Runs with PBE in VASP were made to find the pressure at which Mn3Al6NiCu2 (P2/m) had a lattice parameter c of 8.3459 Å, within 0.0030 Å. The workflow allowed runs at 0, 1.5, 3, 4.5 and 6 GPa and at no other settings.

The search began at 0 GPa, which gave 8.4012 Å.

The run left the value too high. As pressure usually shortens the lattice parameters, the setting was moved to 1.5 GPa, and the result was 8.3802 Å.

The last two runs, joined by a straight line, pointed to about 4.0 GPa. At 4.5 GPa, the closest available setting, the result was 8.3465 Å.

With the result within the tolerance around the target of 8.3459 Å, the search was complete after three runs.